The task was to find a crystal with a surface energy of 1.17 J/m², within 0.03 J/m², among 13 films that contain aluminium. Calculations used EAM in LAMMPS, one crystal after another.

Each candidate had a mean nearest-neighbour distance from previous calculations. These values are listed below.

| candidate | crystal structure | film | mean nearest-neighbour distance (Å) |
|---|---|---|---|
| Al3Ag(111) | Cu3Au type | 7.0 Å | 2.8204 |
| ZrAlCu2(110) | Heusler | 4.4 Å | 2.7449 |
| ZrAl3(100) | I4/mmm | 8.0 Å | 2.8800 |
| ZrAl2(10-10) | P6_3/mmc | 9.2 Å | 2.7825 |
| Al3Cu2(11-20) | P-3m1 | 4.1 Å | 2.4662 |
| Al2Cu(001) | Immm | 8.3 Å | 2.6075 |
| AlFe3(110) | Fm-3m | 8.1 Å | 2.5135 |
| TaAl(11-20) | WC type | 7.3 Å | 2.7362 |
| AlFeCo2(110) | P4/mmm | 8.1 Å | 2.4590 |
| AlFe2Co3(110) | P4/mmm | 4.0 Å | 2.4360 |
| AlCuAg(11-20) | R3m | 5.7 Å | 2.5922 |
| Al5Ni2(100) | C2/m | 8.9 Å | 2.4992 |
| TiAlCu2(110) | P4mm | 6.2 Å | 2.5771 |

For films that contain aluminium, earlier data linked mean nearest-neighbour distance and surface energy. A larger mean nearest-neighbour distance mostly came with a lower surface energy. That guided which candidate we tried.

1. The first candidate was TiAlCu2(110). Its surface energy came out as 1.35 J/m².
2. This was too high. We picked ZrAlCu2(110), with a larger mean nearest-neighbour distance of 2.7449 Å. The result was 1.63 J/m².
3. The value for ZrAlCu2(110) went the wrong way. Mean nearest-neighbour distance did not explain everything. We kept searching. To bring the value down to the target, we chose a crystal with a larger mean nearest-neighbour distance, namely ZrAl3(100) at 2.8800 Å. The result is 1.02 J/m².
4. Fitting a straight line to the last two results gave a mean nearest-neighbour distance of about 2.8468 Å. The next run was on Al3Ag(111), with 2.8204 Å. The value was 0.95 J/m².
5. Against the rule of thumb, Al3Ag(111) took us further from the target. Clearly mean nearest-neighbour distance was not the only factor. The search continued. With the result too low, we chose ZrAl2(10-10), whose mean nearest-neighbour distance of 2.7825 Å was smaller. Its calculation gave 1.16 J/m².

This was the one. It met the target of 1.17 J/m², and the search ended after five runs.